Which of 11 point defects in crystals that contain oxygen has a substitution energy of 3.3 eV, within 0.1 eV? To find out, we calculate the substitution energy with SG4 in VASP 6.6.1, one candidate at a time. The table below collects the change in volume per atom of each candidate, taken from earlier calculations.

<table>
<tr><th>candidate</th><th>crystal structure</th><th>defect</th><th>change in volume (%)</th></tr>
<tr><td>PbTiO3</td><td>P4mm</td><td>Si-doped, cell of 40 atoms</td><td>1.91</td></tr>
<tr><td>BaTiO3</td><td>Amm2</td><td>Y-doped, cell of 40 atoms</td><td>−2.03</td></tr>
<tr><td>SrSiO3</td><td>cubic perovskite</td><td>Sn-doped, cell of 40 atoms</td><td>4.53</td></tr>
<tr><td>Y2CN2O2</td><td>P6_3/mmc</td><td>Si-doped, cell of 42 atoms</td><td>1.75</td></tr>
<tr><td>Sc2Si2O7</td><td>C2/m</td><td>Lu-doped, cell of 33 atoms</td><td>1.31</td></tr>
<tr><td>LiNbO3</td><td>R3c</td><td>H-doped, cell of 70 atoms</td><td>0.21</td></tr>
<tr><td>ZrO2</td><td>P2_1/c</td><td>Ce-doped, cell of 24 atoms</td><td>2.81</td></tr>
<tr><td>ZrGeO4</td><td>I4_1/a</td><td>Si-doped, cell of 24 atoms</td><td>−1.44</td></tr>
<tr><td>Ca3SnO</td><td>Pm-3m</td><td>Ge-doped, cell of 40 atoms</td><td>−0.81</td></tr>
<tr><td>ZrSiO4</td><td>I4_1/amd</td><td>Ge-doped, cell of 36 atoms</td><td>1.28</td></tr>
<tr><td>SrSnO3</td><td>Imma</td><td>Ge-doped, cell of 30 atoms</td><td>−2.73</td></tr>
</table>

The choice is guided by a pattern seen earlier in point defects in crystals that contain oxygen. Those whose change in volume per atom is larger mostly have a higher substitution energy.

The search begins with Lu-doped Sc2Si2O7, giving −0.1 eV.

The result is below the target, so we turn to a crystal with a larger change in volume per atom, namely Sn-doped SrSiO3 (4.53 %), which gives 3.3 eV.

This crystal fits the target of 3.3 eV, and the search ends here.